**Finding the number of layers that gives MgCl2 (CdI2 type) a chosen electron affinity**

We look for the number of layers at which the electron affinity of MgCl2 (CdI2 type) reaches 2.86 eV within 0.01 eV, and answer this with LDA calculations in GPAW. The crystal structures come from an earlier relaxation with rev-vdW-DF2. The available settings are 1, 2, 3 and 4 layers, and no others.

The search begins at 1 layer, where the result is 2.61 eV. A first result below the target at the outermost setting leaves only one direction open. The search therefore turns to 3 layers and finds 2.86 eV. The result meets the target within the tolerance, and the search stops after two runs.